# Searching crystals that contain scandium for a chosen maximum zone-centre phonon frequency without LO shift

We have 11 crystals that contain scandium and want one with a maximum zone-centre phonon frequency without LO shift of 739.06 cm⁻¹, give or take 10.00 cm⁻¹. Each candidate gets its own SevenNet-l3i5+D3(BJ) calculation in SevenNet.

Below, each candidate appears with its known mean atomic mass.

| candidate | structure | mean atomic mass (u) |
|---|---|---|
| YSc2TiO6 | R32 | 32.3 |
| Sc2AlGaO6 | Cm | 28.3 |
| Sc3AlIn2N6 | Cm | 39.6 |
| NaScSn2O6 | P4/mmm | 40.1 |
| ScAlGa2O6 | R3 | 30.7 |
| ScInN2 | P4/mmm | 46.9 |
| ScInTe3 | Cm | 108.5 |
| ScInO3 | Cm | 41.6 |
| Sc2ZrGeO7 | Cmc2_1 | 33.3 |
| ScInO3 | R3m | 41.6 |
| Sc2ZrPbO6 | R32 | 48.4 |

Among crystals that contain scandium, a higher mean atomic mass mostly goes with a lower maximum zone-centre phonon frequency without LO shift, according to earlier results. The search uses this to pick its next candidate.

1. The search starts with Sc2ZrPbO6. Its maximum zone-centre phonon frequency without LO shift is 693.24 cm⁻¹.
2. That is too low, so we pick a crystal with a lower mean atomic mass: ScInO3 (R3m), with 41.6 u. It gives 573.51 cm⁻¹.
3. Against expectation, ScInO3 (R3m) takes the result further from the target. The mean atomic mass clearly does not settle everything, and the search goes on. Since the value lies below the target, we choose Sc2AlGaO6 for its lower mean atomic mass, 28.3 u. Its result is 740.05 cm⁻¹.

That matches the target of 739.06 cm⁻¹, and the search ends after three runs.